Target strain normal to the plane for BaHfAl6Ni4 (P6/mmm) and the biaxial strain in the (0001) plane that yields it

Question: at which biaxial strain in the (0001) plane does the strain normal to the plane of BaHfAl6Ni4 (P6/mmm) reach -1.5 %, within 0.2 %? Calculations with PBEsol in VASP answer it. Runs are available only at -2.4, -1.2, +1.2 and +2.4 %.

At -2.4 %, the first run gives 1.5 %. The value so far is too high. Since a crystal that is stretched in a plane usually gets thinner across it, the next setting is -1.2 %. It gives 0.8 %. A linear estimate from the last two runs puts the target at about +2.7 %. The next run is at +2.4 %, the nearest setting. Result: -2.0 %. A straight line through the two latest runs meets the target at about +1.8 %. At +1.2 %, the nearest setting, the run gives -0.8 %. No setting meets the target. The target of -1.5 % lies between the results for +1.2 % and +2.4 %, but neither is within the tolerance. The closest is +2.4 %, with -2.0 %. A straight line between the two results reaches -1.5 % at about +1.9 %.